For Si3SnO8 (C2/m), the density should reach 5.23 g/cm³, within 0.01 g/cm³. The task is to find the pressure at which this happens. Each run is a WC calculation in SIESTA. The set of possible settings is 0, 3, 6 and 9 GPa, and no others can be run.

A first run is made at 3 GPa. It gives 5.17 g/cm³. So far the result is too low. Since pressure raises the density, the next setting should be 9 GPa. The run with 9 GPa gives 5.29 g/cm³. The last two runs define a straight line. This line reaches the target at roughly 6.0 GPa. The run at the nearest setting, 6 GPa, gives 5.23 g/cm³. This is within the tolerance. The search is complete.